We search 13 gallium-doped crystals for a change in volume per atom of -0.69 %, allowing 0.10 % either way. One candidate at a time, the change in volume per atom is calculated with MACE-MPA-0 in MACE 0.3.16. The table below gives the distance to the site's neighbours for each candidate, taken from earlier calculations.

| candidate | crystal structure | defect | mean distance to neighbours (Å) |
|---|---|---|---|
| ZnSiO3 | R32 | Ga-doped, cell of 40 atoms | 2.005 |
| Zn4BeTe2Se3 | Imm2 | Ga-doped, cell of 30 atoms | 2.579 |
| ZrSiC2 | R3m | Ga-doped, cell of 28 atoms | 2.240 |
| Nb6BiSb | Pm-3 | Ga-doped, cell of 32 atoms | 2.950 |
| ZrCuSi2 | P4/nmm | Ga-doped, cell of 32 atoms | 2.744 |
| MnCo2Sn | Heusler | Ga-doped, cell of 32 atoms | 2.521 |
| NbSi2 | I4/mmm | Ga-doped, cell of 27 atoms | 2.723 |
| Cu2ZnSnS4 | Pmn2_1 | Ga-doped, cell of 32 atoms | 2.344 |
| MgMnTe2 | P-4m2 | Ga-doped, cell of 32 atoms | 2.759 |
| Mn3Ge | P6_3/mmc | Ga-doped, cell of 24 atoms | 2.580 |
| ZnCdHgTe3 | P3m1 | Ga-doped, cell of 24 atoms | 2.730 |
| HfMnBe24 | C2/m | Ga-doped, cell of 26 atoms | 2.473 |
| CuAgHgI4 | P222 | Ga-doped, cell of 28 atoms | 2.687 |

We can use what earlier results tell us about gallium-doped crystals. In these, the ones with a larger distance to the site's neighbours mostly have a smaller change in volume per atom, and this steers the search.

Our first calculation is for Ga-doped Cu2ZnSnS4, with a result of 0.07 %. The value lies above the target, so we turn to Ga-doped HfMnBe24, whose distance to the site's neighbours of 2.473 Å is larger. It comes out at 3.62 %. With Ga-doped HfMnBe24 we ended up further from the target, contrary to the rule of thumb. Clearly distance to the site's neighbours does not decide everything, and we continue. We are too high, which points to a crystal with a larger distance to the site's neighbours. With 2.950 Å, Ga-doped Nb6BiSb fits, and it gives -0.70 %. This crystal matches the target of -0.69 %, so the search ends after three runs.